The goal is the pressure at which BaZrAl2O6 (R32) has a lattice parameter c of 12.9164 Å, to within 0.0090 Å. Runs use PET-OMAD-S in UPET 0.3.1. Only the settings 0, 2, 4 and 6 GPa are available for runs.

Starting at 0 GPa, the result is 13.1061 Å. The current result is too high, and pressure usually shortens the lattice parameters. The search therefore moves to 4 GPa and obtains 12.9789 Å.

A straight line through the last two runs reaches the target at about 6.0 GPa. The nearest available setting is 6 GPa, which gives 12.9216 Å. The result lies within the tolerance, and the search ends after three runs.